The task is to find, among 11 crystals of space group R3m, one with a volume per atom of 17.450 Å³ ± 0.600 Å³. Candidates are calculated one by one with rev-vdW-DF2 in Quantum ESPRESSO. Known beforehand is the mean atomic mass of every candidate:

```
candidate  mean atomic mass (u)
GeSb2S4                   63.48
GePb4C3                  117.18
Al4SnC2                   35.81
SiPbAsP                   85.30
Ge3Bi2Te6                127.40
PdPtS2                    91.41
SnB4C2                    26.57
GeSe                      75.80
MoSeS                     68.99
GaAuIN                   101.90
SrPbAsI                  124.16
```

In crystals of space group R3m, mean atomic mass and volume per atom mostly rise together, according to earlier results. So a higher mean atomic mass points to a larger volume per atom. This guides the choice. The first candidate is GePb4C3. Its volume per atom comes out at 21.988 Å³. The result lies above the target. Next is PdPtS2, with a lower mean atomic mass of 91.41 u. It gives 17.617 Å³. This crystal matches the target. The search ends after two runs.